How the share of Cl replaced by Se sets the maximum gap near the Fermi level of SrCl2 (fluorite)

At which share of Cl replaced by Se does the maximum gap near the Fermi level of SrCl2 (fluorite) reach 5.4 eV, within 0.3 eV? We answer this with r2SCAN calculations in VASP 6.6.1. Runs can be carried out at 0, 6.25, 12.5 and 25 % but not in between or beyond these settings.

The first run, at 25 %, gives 3.7 eV. With the first run already at an end of the range and its value too low, there was just one direction left to go. Moving that way to 6.25 % gave 4.6 eV. The last step went the right way but not far enough, so we continue to 0 %. It gives 5.9 eV. No available setting works here. The neighbouring settings 0 % and 6.25 % bracket the target of 5.4 eV, yet both miss it by more than the tolerance. The closest result comes from 0 %, at 5.9 eV. Drawing a straight line between the two results puts the target at roughly 2.4 %.